This search looks for the pressure at which the volume per atom of YSc3InN5 (Imm2) equals 11.93 Å³, to within 0.05 Å³. All runs are done with r2SCAN in VASP 6.6.1. A run can be set up at 0, 5, 10 and 15 GPa, but not at any other setting.

A first run at 0 GPa gives 12.38 Å³. So far the result is too high. It is known that pressure lowers the volume per atom. This points to 5 GPa as the next setting, which gives 12.08 Å³.

The target is still ahead in the same direction. The next run is at 10 GPa. It gives 11.82 Å³. Both 5 GPa and 10 GPa fall outside the tolerance, although the target of 11.93 Å³ lies between their results. They are neighbours, so no setting remains between them. The nearest result is that of 10 GPa, 11.82 Å³. A straight line through the two results meets the target near 7.9 GPa.

The runs above are gathered in one table, in the order of calculation.

```
pressure (GPa),volume per atom (Å³)
0,12.38
5,12.08
10,11.82
```